**Which biaxial strain in the (10-10) plane brings the volume per atom of BaSi2 (CdI2 type) to its target value**

For BaSi2 (CdI2 type) we set out to find the biaxial strain in the (10-10) plane at which its volume per atom reaches 25.25 Å³, within 0.05 Å³, by calculation with r2SCAN+rVV10+SOC in the unnamed plane-wave code. The calculations could only be carried out at -1.5, -0.75, 0, +0.75 and +1.5 %, so the answer has to be read from these settings.

Our starting point was -1.5 %, where the calculation gave 24.71 Å³. The value obtained so far was too low, and since stretching a crystal usually gives it more volume, the search moved to 0 %, which gave 25.23 Å³. That is close enough to the target of 25.25 Å³, and no further runs were needed.